The aim was to find the strain along [0001] under uniaxial stress at which the minimum direct gap of SiO2 (P3_221) reached 9.83 eV, within 0.02 eV. This was determined by calculations with GLLB-SC in GPAW. Structural relaxation had been carried out earlier with a different method, PBE. Calculations could be carried out only at 0, +1, +2 and +3 %.

The first run, at 0 %, gave 9.92 eV. The value from the first run was too high, and that run had already used a setting at the limit of the range. This left settings on one side only. The run with +2 % gave 9.88 eV. The direction was right but the step too short, and a run further on, at +3 %, followed, giving 9.80 eV. The results for the neighbouring settings +2 % and +3 % lay on either side of 9.83 eV, and both were outside the tolerance. The closest was 9.80 eV, obtained with +3 %. Interpolating linearly between the two results gave about +2.6 % for the target.

The runs described above are listed below in the order in which they were made.

```
strain (%)	minimum direct gap (eV)
0	9.92
2	9.88
3	9.80
```